**Finding a crystal with a chosen ionisation energy among films with (001) faces**

Among 10 films with (001) faces, we want the one that reaches an ionisation energy of 4.6 eV, within 0.1 eV. We compute the ionisation energy with PBEsol in VASP 6.6.1, one crystal after another.

Earlier calculations already give the mean nearest-neighbour distance of each candidate, so we list them here.

```
candidate,crystal structure,film,mean nearest-neighbour distance (Å)
MgSe(001),rock salt,10.9 Å,2.6649
KBrO4(001),I4_1/a,9.8 Å,1.8341
CaSe(001),rock salt,11.8 Å,2.9055
BeO(001),P4_2/mnm,8.1 Å,1.5777
ZnSiO3(001),C2/m,11.0 Å,1.7699
KSbS2(001),C2/c,5.8 Å,2.5942
Mg2ZnO3(001),C2/m,11.3 Å,2.0395
PdSeS(001),P2_1/c,5.8 Å,2.2612
ScAlO3(001),Pnma,9.8 Å,1.9146
NaAgCl2(001),–,"11 Å, Na at the surface",2.7199
```

For films with (001) faces, earlier results tell us something useful: when the mean nearest-neighbour distance is larger, the ionisation energy is mostly lower. So we let the mean nearest-neighbour distance steer the search.

The first candidate is BeO(001), which gives 7.0 eV.

That is too high, so we pick a crystal with a larger mean nearest-neighbour distance: KSbS2(001), at 2.5942 Å, which gives 4.9 eV.

A straight line through the last two results puts the target at a mean nearest-neighbour distance of about 2.7394 Å. Of the crystals left, NaAgCl2(001) comes nearest, at 2.7199 Å, and gives 4.6 eV.

That is the one we want, so we stop the search after three runs.